A density of states near the Fermi level of 1.538 states/eV per atom, within 0.040 states/eV per atom, was sought for Al2CoRu (P4/mmm) by varying the thickness of a film with (110) faces. All runs were performed with PBEsol in Quantum ESPRESSO. Only the values 4.1, 6.2, 8.2 and 10.3 Å can be sampled in the calculations.

The first run, at 8.2 Å, gave 0.890 states/eV per atom. As the value was too low and the direction of change was not yet known, a second run was made at 10.3 Å. It gave 0.819 states/eV per atom. Since the last step led away from the target, the setting was changed to 6.2 Å, on the other side, yielding 1.117 states/eV per atom. The direction proved correct but the step too small, and a further run at 4.1 Å gave 1.530 states/eV per atom. This meets the target of 1.538 states/eV per atom: at 4.1 Å, 1.530 states/eV per atom is obtained. The search required four runs.

In the following table, each run is listed in the order of its execution.

| thickness (Å) | DOS within 0.2 eV of the Fermi level (states/eV per atom) |
|---|---|
| 8.2 | 0.890 |
| 10.3 | 0.819 |
| 6.2 | 1.117 |
| 4.1 | 1.530 |